### Finding the share of Si replaced by Ti that gives SiO2 (P3_121) the band gap we want

Which share of Si replaced by Ti gives SiO2 (P3_121) a band gap of 5.7 eV, to within 0.1 eV? We find out by calculating with PBEsol in Quantum ESPRESSO 7.5. Here the calculations cover 0, 33.3, 66.7 and 100 % and no other settings.

At 100 %, our first calculation gives 3.4 eV.

Starting at an end of the range, we get a value that is too low. That leaves one direction to search in. 33.3 % comes next and gives 4.3 eV.

That step goes the right way but not far enough, so we push on to 0 %, which gives 5.7 eV.

Close enough: the result sits within the tolerance, so the search ends here.